For Al2Ga3As5 (I-4m2), a density of 4.61 g/cm³ is wanted, within 0.01 g/cm³. The strain along [100] under uniaxial stress that gives it is found from PBEsol calculations in VASP 6.6.1. Calculations can be carried out at -1.5, 0, +1.5 and +3 %, and at no other settings.

The search is started at -1.5 %. The result is 4.68 g/cm³. The present value is too high. The side to search is set by a known relation: stretching a crystal usually lowers its density. Accordingly +1.5 % is used. It yields 4.61 g/cm³. The target of 4.61 g/cm³ is met at +1.5 %, with 4.61 g/cm³. All together, two runs were needed.